For AlInO3 (R32), the biaxial strain in the (0001) plane giving a mean nearest-neighbour distance of 1.9633 Å (within 0.0020 Å) is determined by PBEsol calculations in GPAW. Only the settings -4.5, -3, -1.5 and 0 % are accessible to the calculations.

The first run, at 0 %, gives 1.9765 Å.

The result so far is too high. The search continues on the side indicated by the fact that stretching a crystal usually moves its atoms apart, with -1.5 % giving 1.9637 Å. This is within tolerance of the target, 1.9633 Å, and the search ends after two runs.